A target minimum direct gap among crystals that contain antimony

Which of 13 crystals that contain antimony has a minimum direct gap of 1.4 eV, within 0.1 eV? The minimum direct gap is calculated with HSEsol in VASP, one candidate at a time. Geometries come from a prior relaxation with PBE.

Already available for each candidate is its mean atomic mass, as follows.

```
candidate              mean atomic mass (u)
GaInSbAs (R3m)                        95.31
Al2SbP (P-4m2)                        51.67
InAlSb2 (P-4m2)                       96.33
ScPtSb (half-Heusler)                120.60
Li3Sb (Fm-3m)                         35.65
SrCuSb (half-Heusler)                 90.98
GaAlSb2 (P-4m2)                       85.06
VBi2SbO8 (I-4)                        59.89
Al4GaInSb6 (P3m1)                     85.25
Li2BiSbO6 (P4/m)                      44.06
HfCdSbN (P3m1)                       106.67
Al2SbAs (R3m)                         62.66
TiCdSbN (P3m1)                        74.01
```

The choice rests on earlier results for crystals that contain antimony, in which a higher mean atomic mass mostly comes with a smaller minimum direct gap.

1. The search starts with Li3Sb, which gives 3.0 eV.
2. The result is too high. Next is GaAlSb2, whose mean atomic mass is higher at 85.06 u, and it gives 1.0 eV.
3. A straight line through the last two results puts the target at a mean atomic mass of about 75.18 u. Of those left, TiCdSbN comes nearest (74.01 u), and it gives 1.4 eV.

The answer is TiCdSbN, with 1.4 eV, after three runs.